Step by step: reaching a chosen density in W2MoO9 (Cmmm) by changing the strain along [001] under uniaxial stress

At which strain along [001] under uniaxial stress does the density of W2MoO9 (Cmmm) reach 5.341 g/cm³, within 0.005 g/cm³? We answer this with calculations using MACE-MPA-0 in MACE 0.3.16. Runs are available at -0.75, 0, +0.75 and +1.5 % and at no other settings.

We start at 0 % and get 5.378 g/cm³.

The result is too high, and stretching a crystal usually lowers its density. Following that, we choose +0.75 % for the next run and obtain 5.343 g/cm³.

This result is close enough to the target, so the search stops after two runs.